Matching a wanted bulk modulus among crystals of space group R3m

Which of 10 crystals of space group R3m has a bulk modulus of 311.80 GPa, within 8.00 GPa? We calculate the bulk modulus for one candidate at a time, with PET-MAD-S 1.6 in UPET 0.3.1.

The mean nearest-neighbour distance of every candidate is already known from earlier calculations. Here they are.

```
candidate	mean nearest-neighbour distance (Å)
AlB4N5	1.57
Hf2TaNbV8	2.66
Si7Ge2Sn	2.38
Si3GeSn2N8	1.92
In5As2P3	2.58
Al5Sb3P2	2.50
Si3Ge4Pb	2.44
Mg3Hg2SeS4	2.50
SiPb3	2.76
SiSn3C	2.32
```

For crystals of space group R3m, earlier results point one way. When the mean nearest-neighbour distance is larger, the bulk modulus is mostly lower. That helps decide which candidate to try.

We start with Hf2TaNbV8. The result is 130.87 GPa. Too low. SiSn3C has a smaller mean nearest-neighbour distance, namely 2.32 Å, so it comes next. It gives 45.07 GPa. Against expectation, SiSn3C moved the value away from the target. The mean nearest-neighbour distance is only part of the story. We keep looking. To bring the value up, we need a smaller mean nearest-neighbour distance. AlB4N5 has 1.57 Å and gives 310.83 GPa. So the search has found its crystal. It took three runs.